Which of the crystals of space group P2_1/m comes closest to the target formation energy

Using PET-OMAD-S in UPET, we searched among 12 crystals of space group P2_1/m for one whose formation energy is -0.24 eV/atom, allowing a deviation of 0.04 eV/atom, and calculated the candidates one by one.

Earlier calculations have already given the volume per atom for every candidate, and these values are collected in the following table.

| candidate | volume per atom (Å³) |
|---|---|
| Nb2Se3 | 19.6 |
| Si2GeP4 | 21.7 |
| TaNbSe3 | 19.6 |
| Pt2SiGe | 15.5 |
| Si2GeN4 | 11.1 |
| PdPtTe2 | 22.2 |
| HfTi3Si4 | 15.1 |
| CuAg2Sn | 16.7 |
| Pd2SiGe | 15.2 |
| Zr2TaNbN4 | 11.0 |
| ScGaInN3 | 11.1 |
| PdSnTe2 | 27.0 |

The selection was guided by the trend seen earlier for crystals of space group P2_1/m, in which a larger volume per atom mostly comes with a higher formation energy.

Our starting point was Zr2TaNbN4, for which the calculation gave -1.64 eV/atom. This is too low, so we turned next to a crystal with a larger volume per atom, namely PdSnTe2, whose volume per atom is 27.0 Å³. It gave -0.24 eV/atom. With this result the sought crystal had been found, and no further candidates were examined.